Which of 11 crystals of space group P3m1 that contain sulfur has a minimum direct gap of 1.32 eV, within 0.04 eV? The minimum direct gap is calculated with optB88-vdW in CP2K 2026.2, one candidate at a time. The crystal structures come from an earlier relaxation with PBE+D3(BJ). The candidates and their known mean atomic mass are as follows:

| candidate | mean atomic mass (u) |
|---|---|
| Mo4Te2Se3S3 | 81 |
| Hf3SeS5 | 86 |
| WMoSe2S2 | 84 |
| In4SeS3 | 79 |
| Mo2SeS3 | 61 |
| PtSnS4 | 74 |
| ZrSnS4 | 56 |
| Mo4SeS7 | 57 |
| Pt2SeS3 | 94 |
| HfSnS4 | 71 |
| W2TeS3 | 99 |

The choice is guided by earlier results for crystals of space group P3m1 that contain sulfur: where the mean atomic mass is higher, values of minimum direct gap are mostly lower.

1. The first candidate is Pt2SeS3, with a minimum direct gap of 0.82 eV.
2. The value is too low, so PtSnS4 is tried next for its lower mean atomic mass of 74 u. It gives 1.34 eV.

That meets the target of 1.32 eV, and the search stops after two runs.